To find which of 11 crystals of space group R3m reaches an effective hole mass of 0.68 mₑ within 0.04 mₑ, candidates are calculated in turn with PBEsol in the unnamed code. The minimum direct gap of each candidate is already known from earlier calculations and is listed in the table below.

\begin{tabular}{lr}
\hline
candidate & minimum direct gap (eV) \\
\hline
Zn5Cd2S7 & 1.415 \\
Zn5Cd2Se7 & 0.738 \\
CsGeBr3 & 0.466 \\
ZrSn2N4 & 0.991 \\
GaIn4P5 & 0.470 \\
Zn4PbTe5 & 1.173 \\
Sc3GaInN5 & 1.687 \\
Cs2TiBr3Cl3 & 1.726 \\
SnC & 0.841 \\
Zn5Cd2Te7 & 0.832 \\
Mg2Be2TeSe3 & 0.919 \\
\hline
\end{tabular}

Previous work on crystals of space group R3m indicates that a larger minimum direct gap usually accompanies a larger effective hole mass. This relation helps decide which candidate to try next. Starting with Zn5Cd2Se7, we obtain 0.28 mₑ. The result lies below the target, so the next choice is Sc3GaInN5, with a larger minimum direct gap of 1.687 eV. This gives 0.59 mₑ. A straight line through the last two results puts the target at a minimum direct gap of about 1.963 eV. Of the crystals left, Cs2TiBr3Cl3 comes nearest (1.726 eV), and it gives 1.05 mₑ. After three runs, the search ends without a match. The results so far, taken together with the rule that guided the search, indicate that the wanted crystal should have a minimum direct gap between 1.687 eV and 1.726 eV. None of the untried candidates falls in that range, however. The closest result was that of Sc3GaInN5, at 0.59 mₑ.